Among 15 crystals of space group R3m, we look for one whose minimum direct gap lies within 0.070 eV of 0.282 eV. The calculations use FLEUR MaX-R8.1 at the WC level, one candidate at a time. These calculations start from structures that had already been relaxed with PBEsol. Below, the candidates are listed together with their mean atomic mass, which is known beforehand.

| candidate | mean atomic mass (u) |
|---|---|
| B2SbAs | 54.58 |
| AlBAs2 | 46.91 |
| GaAlN2 | 31.18 |
| YSc3Ga3N7 | 37.93 |
| AlInCdO4 | 45.46 |
| GaInP2 | 61.62 |
| BeCdSeS | 58.11 |
| ZnCdSe2 | 83.93 |
| YAl2InN4 | 39.21 |
| AlInAs2 | 72.91 |
| GaAlSb2 | 85.06 |
| GePbSeS | 97.72 |
| GaInN2 | 53.14 |
| MgZnSe2 | 61.91 |
| GeSe | 75.80 |

Earlier results for crystals of space group R3m show that those with a higher mean atomic mass mostly have a smaller minimum direct gap, and this guides the choice of the next candidate.

The first candidate is AlBAs2, with a calculated minimum direct gap of 0.508 eV.

As the value exceeds the target, a crystal with a higher mean atomic mass is chosen next. This is B2SbAs, at 54.58 u, and the result is 1.358 eV.

Against the rule of thumb, B2SbAs takes the value further from the target. Clearly the mean atomic mass is not all that matters, and the search goes on. As the value exceeds the target, a crystal with a higher mean atomic mass is chosen next. This is ZnCdSe2, at 83.93 u, and the result is 0.581 eV.

From the last two results, a linear estimate places the target at about 95.22 u in mean atomic mass. Among those left, GePbSeS is nearest, with 97.72 u, and returns 0.174 eV.

As the value falls short of the target, a crystal with a lower mean atomic mass is chosen next. This is GaAlSb2, at 85.06 u, and the result is 0.247 eV.

As this falls within the tolerance, the search ends with this crystal after five runs.